Search among films with (010) faces for a given ionisation energy

Among 11 films with (010) faces, one is sought whose ionisation energy lies within 0.100 eV of 5.283 eV. Each candidate is calculated in turn with PBE+rVV10L in VASP. Before these calculations, all structures were relaxed with PBEsol. Earlier calculations give the following values of band gap for the candidates.

```
candidate              crystal structure                    film  band gap (eV)
Sc5Al5In10Sb4N16(010)                  –  8 Å, Sb at the surface          0.909
YIn2N3(010)                         Immm                   7.2 Å          0.403
Ca2SnO4(010)                        Pbam                   9.7 Å          2.685
ScAlIn2N4(010)                         –   8 Å, N at the surface          1.167
RbYCdAs2(010)                     Cmc2_1                   7.5 Å          0.364
ZrHfO4(010)                           Pc                   5.0 Å          3.427
SnPb5Se6(010)                       C2/m                  12.9 Å          0.542
PbF2(010)                           Pnma                   7.7 Å          4.346
AlGaInAs3(010)                      Imm2                   8.2 Å          0.963
AlGa2As3(010)                       Imm2                  12.1 Å          0.860
Ge2Sb2Te5(010)                        Cm                   6.0 Å          0.509
```

Earlier work on films with (010) faces shows that a larger band gap is mostly found together with a higher ionisation energy, and this is used to direct the search.

1. The first candidate is AlGa2As3(010), and its ionisation energy comes out at 5.099 eV.
2. Since the value lies below the target, ScAlIn2N4(010) is chosen for its larger band gap of 1.167 eV. Its result is 4.899 eV.
3. The outcome for ScAlIn2N4(010) runs counter to the expected tendency. Clearly more than the band gap matters here. The search is continued. Since the value lies below the target, Ca2SnO4(010) is chosen for its larger band gap of 2.685 eV. Its result is 5.193 eV.

This crystal is therefore the one sought, and no further candidates are examined.